Among 14 crystals that contain potassium, one with a formation energy of -2.727 eV/atom is sought, within 0.100 eV/atom. The candidates are calculated one by one with PBEsol in VASP 6.6.1.

Each candidate has a known volume per atom from previous calculations. The table shows these values.

| candidate | structure | volume per atom (Å³) |
|---|---|---|
| CsKInAgBr6 | F-43m | 32.1 |
| K2Li3TlI3Br3 | Cm | 30.0 |
| K2Ge2Br3Cl3 | P-4m2 | 29.6 |
| KH2N | I-4 | 19.2 |
| KZr2BiO6 | Amm2 | 14.3 |
| KAgWCl6 | F-43m | 23.8 |
| KBiF6 | P4_2/mcm | 17.8 |
| KZnF3 | cubic perovskite | 13.4 |
| KScTi2O6 | Amm2 | 11.7 |
| KLaTa2O6 | Fm-3m | 12.9 |
| KFe2As2 | I4/mmm | 18.9 |
| KSmO2 | P6_3/mmc | 19.6 |
| K3Ta3B2O12 | P-62m | 13.1 |
| RbKCo2O3 | R-3m | 23.0 |

The choice of candidate relies on earlier results for crystals that contain potassium. In those results, the formation energy is mostly higher where the volume per atom is larger.

The first crystal tried is K2Li3TlI3Br3, with a formation energy of -1.435 eV/atom. This lies above the target. Next is KH2N, whose volume per atom is smaller, at 19.2 Å³. Its result is -0.393 eV/atom. The result for KH2N moved away from the target, against the rule of thumb. So the volume per atom is not all that counts. The search goes on. To lower the result, a candidate with a smaller volume per atom is needed. KLaTa2O6, at 12.9 Å³, gives -2.879 eV/atom. The linear estimate for the volume per atom is about 13.3 Å³. Of the remaining crystals, KZnF3 is closest, at 13.4 Å³. The value is -2.563 eV/atom. The result is above the target. The next candidate should have a smaller volume per atom. That is K3Ta3B2O12, at 13.1 Å³, which gives -2.718 eV/atom. The result is within the tolerance of the target. This crystal is the answer, found after five runs.